### Band gap of SrTe (rock salt) as a function of biaxial strain in the (111) plane

Runs with WC in FLEUR are used to find the biaxial strain in the (111) plane at which SrTe (rock salt) reaches a band gap of 1.525 eV. A deviation of up to 0.006 eV is accepted. Structure relaxation was done separately, with PBEsol. We can run at 0, +1.2, +2.4 and +3.6 %. No other settings are possible.

The search begins with a run at 0 %, which gives 1.568 eV. The first run sat at the edge of the available settings. Its value came out too high. All remaining candidates lie on one side, and +2.4 % is next. It yields 1.486 eV. Drawing a straight line through the last two results gives about +1.3 %. The nearest setting we can use is +1.2 %. There the value is 1.528 eV. This is close enough to the target of 1.525 eV. The search is complete.